### Which of the crystals of three elements has the wanted density

Among 11 crystals of three elements, one with a density of 2.04 g/cm³ is wanted. Results within 0.20 g/cm³ count as a match. The density comes from SevenNet-l3i5+D3(BJ) calculations in SevenNet, done for one candidate after another. The mean atomic mass does not need to be calculated. The table lists it for every candidate.

| candidate | structure | mean atomic mass (u) |
|---|---|---|
| WTeS | P-6m2 | 114 |
| La5AlO9 | R3 | 58 |
| YAl3O6 | R3 | 27 |
| NaMnO2 | P2/c | 27 |
| Mg2ZnO3 | P2_1/m | 27 |
| Li2ZrN2 | P-3m1 | 27 |
| Ti3CO8 | R3m | 24 |
| Na2GeO2 | P2_12_12_1 | 30 |
| Hf3SnS8 | P2/m | 76 |
| Sc4AlN5 | R-3m | 28 |
| TiSi3O8 | C2 | 22 |

We use a trend to guide the search. For crystals of three elements, earlier results link a higher mean atomic mass to a higher density in most cases.

The search begins with La5AlO9. Its density is 6.11 g/cm³. This is too high. The next choice is TiSi3O8, which has a lower mean atomic mass of 22 u. Its result is 2.18 g/cm³. The result lies within the tolerance. This crystal is the answer, found after two runs.